The task here is to pick out, from 12 crystals that contain molybdenum, one with a volume per atom of 17.41 Å³ to within 0.40 Å³. The volume per atom is calculated one crystal after another, using PET-OMat-S+D3(BJ) in UPET 0.3.1.

Each candidate's mean atomic mass is already available. The list:

| candidate | mean atomic mass (u) |
|---|---|
| WMoTe4 (P-6m2) | 132 |
| W2MoSe2S4 (P3m1) | 83 |
| WMo2Te3Se3 (Cm) | 111 |
| WMoSe4 (P-6m2) | 99 |
| Li2MoF6 (P4_2/mnm) | 25 |
| W2Mo2Se5S3 (P3m1) | 88 |
| WMoO4 (P-6m2) | 57 |
| WMo3Se8 (Imm2) | 92 |
| WMo2Si6 (C222) | 60 |
| W3MoTe2Se4S2 (Pm) | 107 |
| WMo2Se2S4 (Cm) | 74 |
| WMoS4 (P-6m2) | 68 |

Guide for the choice: in earlier results for crystals that contain molybdenum, those with a higher mean atomic mass mostly also have a larger volume per atom.

I started with W3MoTe2Se4S2, which gives a volume per atom of 20.49 Å³.

The result is above the target, so the next candidate should have a lower mean atomic mass. W2MoSe2S4 has 83 u and comes out at 18.31 Å³.

A linear estimate from the two most recent results suggests a mean atomic mass of approximately 73 u. The nearest remaining candidate is WMo2Se2S4, with 74 u, which yields 18.27 Å³.

Too high. Going to a lower mean atomic mass, I picked WMoS4 (68 u), which gives 17.56 Å³.

That is the one. Finished after four runs.